**Screening of crystals that contain sodium for a set mean nearest-neighbour distance**

Among 12 crystals that contain sodium, a crystal with a mean nearest-neighbour distance of 2.71 Å, within 0.06 Å, is sought. Each mean nearest-neighbour distance comes from a PBE calculation in VASP 6.6.1, done one candidate after another.

Each candidate's mean atomic mass is known beforehand and shown in the table below.

```
candidate	mean atomic mass (u)
Na2AuBr2Cl (P3m1)	73.0
NaSr2CBr (P4mm)	58.0
NaAgO (half-Heusler)	49.0
NaVSe2 (R-3m)	58.0
Na2CdPb (F-43m)	91.4
Na3LiC2O6 (Cm)	16.3
NaAg4I5 (C2/m)	108.9
NaLi3 (Fm-3m)	11.0
BaNaZrBiO6 (P4_2/mmc)	55.7
Na4CuAuP2 (C2/m)	51.8
Na2FeCoO4 (P-3m1)	28.1
Rb3NaO12 (I-42m)	29.5
```

The choice is guided by earlier results for crystals that contain sodium: those with a higher mean atomic mass mostly have a larger mean nearest-neighbour distance.

Starting with Na4CuAuP2, the mean nearest-neighbour distance comes out as 2.63 Å. Too low. Next comes BaNaZrBiO6, whose mean atomic mass is higher at 55.7 u, and it gives 2.27 Å. With BaNaZrBiO6, the result moved away from the target, against expectation from mean atomic mass. Other factors play a part, and the search goes on. Na2AuBr2Cl follows, as its mean atomic mass of 73.0 u is higher and the last result was too low. The result is 2.87 Å. NaSr2CBr follows, as its mean atomic mass of 58.0 u is lower and the last result was too high. The result is 2.74 Å. That value lies within the tolerance, and the search among crystals ends here after four runs.